**Identifying a crystal with a given minimum optical phonon frequency among crystals of space group P3m1**

The task is to find, among 13 crystals of space group P3m1, a crystal whose minimum optical phonon frequency is 56.9 cm⁻¹, within 4.0 cm⁻¹. Each candidate is calculated in turn with PET-OMat-S as implemented in UPET.

The table below lists the bulk modulus of the candidates, as obtained in earlier calculations.

| candidate | bulk modulus (GPa) |
|---|---|
| Zn2TeSe | 47 |
| TaWMoP3 | 212 |
| MgCdHgS3 | 53 |
| CoNiSn | 147 |
| Cd2TeSe | 39 |
| K3NaHg8 | 14 |
| ZnCdHgS3 | 55 |
| Mg4SiSn3P8 | 51 |
| Zr3HfAl2C2 | 122 |
| TiAl3Co | 109 |
| InAgSn | 44 |
| InCuAuSb | 79 |
| Y3Sc2InN6 | 164 |

For crystals of space group P3m1, earlier results indicate that the minimum optical phonon frequency is mostly higher when the bulk modulus is higher. The search makes use of this.

1. The search begins with Y3Sc2InN6. Its minimum optical phonon frequency is 69.0 cm⁻¹.
2. With the result above the target, we continue with CoNiSn, whose bulk modulus is lower at 147 GPa. It gives 58.1 cm⁻¹.

This crystal matches the target of 56.9 cm⁻¹ within the tolerance and is the one that was looked for.